Using MEAM in LAMMPS 22 Jul 2025, we look for the biaxial strain in the (100) plane at which Fe3Co2 (Fmmm) reaches a strain normal to the plane of 3.2 %, allowing 0.3 % either way. Runs can only be done at the following settings: -2, -1, +1 and +2 %.

The first result, at +2 %, is −2.6 %.

So far the result is too low. The physics helps here: a crystal that is stretched in a plane usually gets thinner across it. Following that, we go to +1 %, which gives −1.3 %.

A straight line through the last two runs reaches the target at about −2.5 %. The nearest available setting is −2 %, which gives 3.1 %.

With that, the result is inside the tolerance and no further runs are needed.